Using r2SCAN in the unnamed plane-wave code, we work through 8 crystals of space group Pa-3, one at a time, in search of a shear modulus of 39.52 GPa within 6.00 GPa.

Earlier calculations give the formation energy of each candidate, as the following table lists.

| candidate | formation energy (eV/atom) |
|---|---|
| PtAs2 | -0.601 |
| PdTe2 | -0.297 |
| PdSe2 | -0.286 |
| MoP2 | 0.093 |
| IrO2 | -0.861 |
| PtSe2 | -0.208 |
| RuO2 | -1.119 |
| AlAs | -0.457 |

Among crystals of space group Pa-3, a higher formation energy mostly goes with a lower shear modulus, according to earlier results. The search uses this to pick the next candidate.

The search starts at IrO2, whose shear modulus is 156.88 GPa. To bring the result down, we take a crystal with a higher formation energy, namely PtSe2 at -0.208 eV/atom. Its result is 39.45 GPa. The result matches the target within the tolerance, which identifies this crystal as the one sought.